### Searching among crystals that contain gold for a wanted linear thermal expansion coefficient at 300 K

Here we search 12 crystals that contain gold for one with a linear thermal expansion coefficient at 300 K of 21.4 ×10⁻⁶/K, with a tolerance of 0.6 ×10⁻⁶/K. Each step is a PET-OMAD-S calculation in UPET for a single candidate.

Here is the bulk modulus for each candidate, as found in earlier calculations.

| candidate | structure | bulk modulus (GPa) |
|---|---|---|
| Cu6AuPt | Fm-3m | 171.9 |
| SrAuSb | P6_3/mmc | 53.3 |
| Mg4Ag3Au | Im-3m | 71.7 |
| K2AuSb | Cmcm | 17.3 |
| Zn2AgAu | Heusler | 119.0 |
| Nb7Au | Im-3m | 164.0 |
| Mg2AgAuSb2 | P-4m2 | 65.7 |
| AuPt3 | Cu3Au type | 238.6 |
| V3Au | Pm-3n | 195.3 |
| InAu2 | I4/mmm | 104.5 |
| AuPt | P4/mmm | 218.1 |
| Al2Au | antifluorite | 101.6 |

A useful pattern from earlier results: among crystals that contain gold, a higher bulk modulus mostly comes with a smaller linear thermal expansion coefficient at 300 K. We will use this as a guide.

1. We start with Cu6AuPt. The calculation gives 15.5 ×10⁻⁶/K.
2. The result is below the target. Following the rule of thumb, we move to a lower bulk modulus and choose Zn2AgAu (119.0 GPa), which gives 21.4 ×10⁻⁶/K.

This is within the tolerance of the target, so this crystal is the one we were looking for.